Search of crystals of three elements for a crystal of given maximum zone-centre phonon frequency without LO shift

Question: which of 10 crystals of three elements reaches a maximum zone-centre phonon frequency without LO shift of 332 cm⁻¹, within 20 cm⁻¹? I compute candidates one by one using r2SCAN in the unnamed plane-wave code. Known volumes per atom from earlier calculations, one per candidate:

| candidate | structure | volume per atom (Å³) |
|---|---|---|
| Hf2GeN4 | I-42d | 12.739 |
| LaVO4 | I4_1/amd | 15.202 |
| B2AsN | P-4m2 | 9.541 |
| InBi2N3 | P-3m1 | 15.409 |
| InAlSb2 | R3m | 32.214 |
| In3BN4 | P-43m | 12.496 |
| TiTaAl6 | P4/mmm | 15.647 |
| InAg2Au | P-6m2 | 18.862 |
| Al3CoRh | P3m1 | 14.345 |
| LaScO3 | P3m1 | 13.894 |

For crystals of three elements, earlier results show volume per atom and maximum zone-centre phonon frequency without LO shift mostly moving in opposite directions: a larger volume per atom usually means a lower maximum zone-centre phonon frequency without LO shift. I pick candidates accordingly.

1. Starting with Hf2GeN4, I obtain 796 cm⁻¹.
2. Too high. I pick TiTaAl6, with a larger volume per atom of 15.647 Å³, and get 364 cm⁻¹.
3. Above the target, so the next candidate should have a larger volume per atom. InAg2Au, at 18.862 Å³, gives 159 cm⁻¹.

Search ended without a match. The results and the guiding rule point to a volume per atom between 15.647 Å³ and 18.862 Å³, but none of the remaining candidates falls in that interval. Closest result: TiTaAl6, with 364 cm⁻¹.